Search over 14 films that contain aluminium. Target band gap: 1.6 eV within 0.2 eV. Each candidate is a separate PBEsol calculation in the unnamed code.

For each candidate, the mean nearest-neighbour distance is already known from earlier calculations. The values are:

| candidate | crystal structure | film | mean nearest-neighbour distance (Å) |
|---|---|---|---|
| Al2Ga3As5(11-20) | R3m | 8.0 Å | 2.4343 |
| SrAlGaSe4(101) | P4/nbm | 7.2 Å | 2.4379 |
| AlInSbAs(11-20) | P3m1 | 6.5 Å | 2.5399 |
| Li3AlGa2Se3S3(010) | Cm | 5.5 Å | 2.3501 |
| TiAl2Ag(110) | P4/mmm | 4.1 Å | 2.7046 |
| AlInP2(11-20) | P3m1 | 6.0 Å | 2.3859 |
| Al3Ru2(001) | I4/mmm | 14.3 Å | 2.5174 |
| Cs3AlF6(110) | Fm-3m | 13.0 Å | 2.1449 |
| Al2GaIn2As5(11-20) | R3m | 6.2 Å | 2.4974 |
| LiAlO2(001) | P4_12_12 | 7.8 Å | 1.7559 |
| Th8Y2Al5(101) | – | 11 Å, Y at the surface | 3.0159 |
| Al3Ni2Au3(110) | P4mm | 9.2 Å | 2.5289 |
| AlNiCu(110) | – | 12 Å, Al at the surface | 2.4265 |
| AlGa4SbAs4(010) | Cm | 8.1 Å | 2.4568 |

The search relies on earlier results for films that contain aluminium. In these, the band gap is mostly smaller where the mean nearest-neighbour distance is larger.

1. Starting candidate: TiAl2Ag(110), with 0.0 eV.
2. The result is below the target. AlNiCu(110) has a smaller mean nearest-neighbour distance (2.4265 Å) and is tried next. It gives 0.0 eV.
3. Too low. So the next pick has a smaller mean nearest-neighbour distance. Cs3AlF6(110), with 2.1449 Å, gives 5.2 eV.
4. Linear estimate from the last two results: mean nearest-neighbour distance of about 2.3399 Å. Nearest remaining candidate: Li3AlGa2Se3S3(010), 2.3501 Å. Result: 1.5 eV.

The target was 1.6 eV. This crystal meets it. No further candidates are needed.